## Crystals that contain lithium: selection by volume per atom

For 13 crystals that contain lithium, the question is which one reaches a volume per atom of 18.5 Å³ within 0.6 Å³. One candidate after another is calculated with r2SCAN+D3(BJ), using GPAW 26.7.0. The mean atomic mass is already known for every candidate and is listed below.

\begin{tabular}{lrr}
\hline
candidate & structure & mean atomic mass (u) \\
\hline
LiCl & CsCl type & 21.20 \\
LiBeSb & P6\_3/mmc & 45.90 \\
Li4AlGa3C4 & P-43m & 26.00 \\
LiInTe2 & I-42d & 94.24 \\
Li3Mg5 & Im-3m & 17.79 \\
Li2TlSb & Heusler & 85.00 \\
Li3As & Fm-3m & 23.94 \\
KLiTe & P4/nmm & 57.88 \\
KLi2Sb & Heusler & 43.68 \\
Li3Ge & Fm-3m & 23.36 \\
LiMg2Hg & Heusler & 64.03 \\
LiAlCd2Se4 & I-42m & 71.83 \\
LiPb & CsCl type & 107.07 \\
\hline
\end{tabular}

For crystals that contain lithium, earlier results indicate that the volume per atom is mostly larger where the mean atomic mass is higher. This trend guides the choice.

The first candidate is Li4AlGa3C4, with a calculated volume per atom of 10.0 Å³. This is too low, so a crystal with a higher mean atomic mass comes next: LiMg2Hg, whose mean atomic mass is 64.03 u. It gives 18.7 Å³. In total two runs were needed to find the crystal that was looked for.